The task is to find, among 10 crystals of three elements, a crystal whose transverse speed of sound is 3.19 km/s, with a tolerance of 0.09 km/s. Each candidate is calculated in turn using PET-OMAD-S in UPET 0.3.1.

Earlier calculations give the mean nearest-neighbour distance for every candidate, as set out in the following table.

| candidate | structure | mean nearest-neighbour distance (Å) |
|---|---|---|
| ScInCu2 | Heusler | 2.7350 |
| Li7TaO6 | R3 | 1.9180 |
| GaIn2N3 | P3m1 | 2.0474 |
| TiTaN2 | P-6 | 2.0300 |
| AlAgTe2 | I-42d | 2.6631 |
| CsLiTe | P4/nmm | 3.1535 |
| Zr3Hf5N8 | Cm | 2.2391 |
| Co4Si3Ge | R3 | 2.3122 |
| GaMo6Bi | Pm-3 | 2.5210 |
| ZnPt6Sn | Fm-3m | 2.7839 |

Since earlier results for crystals of three elements show the transverse speed of sound mostly to be lower when the mean nearest-neighbour distance is larger, the candidates are chosen with this in mind.

1. The first candidate is Li7TaO6, whose transverse speed of sound comes out as 3.87 km/s.
2. Since the value exceeds the target, the next candidate should have a larger mean nearest-neighbour distance. This is Zr3Hf5N8, at 2.2391 Å, which yields 3.56 km/s.
3. The last two results, taken on a straight line, point to a mean nearest-neighbour distance of about 2.6223 Å. We therefore take AlAgTe2, whose mean nearest-neighbour distance of 2.6631 Å is nearest, and obtain 1.74 km/s.
4. From the last two results, a straight line suggests a mean nearest-neighbour distance of about 2.3253 Å. The remaining candidate closest to this is Co4Si3Ge (2.3122 Å), giving 3.81 km/s.
5. Assuming a straight line through the last two results gives an estimated mean nearest-neighbour distance of 2.4173 Å. Of the candidates still open, GaMo6Bi, with 2.5210 Å, is closest. It gives 3.15 km/s.

Since this agrees with 3.19 km/s, the crystal sought has been found, after five runs.